# Which pressure gives Al2GaSbAs2 (I-4m2) the wanted mean nearest-neighbour distance

At which pressure does the mean nearest-neighbour distance of Al2GaSbAs2 (I-4m2) reach 2.482 Å, within 0.004 Å? We answer this with PBE calculations in VASP 6.6.1. The available runs cover 0, 2, 4 and 6 GPa and no other settings.

We start at 0 GPa and obtain 2.534 Å. The value so far is too high. Since pressure usually brings the atoms closer together, the search moves to 2 GPa, which gives 2.507 Å.

A straight line through the two latest results meets the target near 3.9 GPa, so the next run uses 4 GPa and returns 2.483 Å. With the result inside the tolerance around the target of 2.482 Å, the search finishes after three runs.